**Finding a crystal with a required Debye temperature among crystals of space group I-4m2**

We wish to identify which of 10 crystals of space group I-4m2 comes within 20.00 K of a Debye temperature of 521.24 K. Each candidate is calculated separately in VASP with PBE.

We start from earlier calculations, which provide the volume per atom of each candidate. The following table summarizes them.

```
candidate	volume per atom (Å³)
Zn4CdS5	21.3
Be4CdSe5	19.5
YSc2InN4	12.8
Mg5Te2SeS2	27.9
ZrHfGe2O8	12.1
Al3As2N	18.2
GaIn2Sb3	34.3
HfGeO4	12.6
HfPtRuSi2	15.6
Si4GeC5	10.8
```

Within crystals of space group I-4m2, earlier results show that the Debye temperature is mostly lower when the volume per atom is larger. This observation guides the choice that follows.

Our starting candidate is Si4GeC5, whose Debye temperature is found to be 1017.85 K.

Because this is too high, the next run is for Mg5Te2SeS2, a crystal with a larger volume per atom (27.9 Å³). It yields 244.76 K.

From a straight line through the last two results we estimate a volume per atom of about 21.8 Å³. The best match among the remaining crystals is Zn4CdS5 (21.3 Å³), for which we find 313.81 K.

The result falls short of the target. Following the rule of thumb, we move to a smaller volume per atom and calculate HfPtRuSi2, whose volume per atom is 15.6 Å³. The result is 368.77 K.

Because this is too low, the next run is for ZrHfGe2O8, a crystal with a smaller volume per atom (12.1 Å³). It yields 535.06 K.

Since the value lies within the tolerance, this is the crystal we set out to find. In total the search required five runs.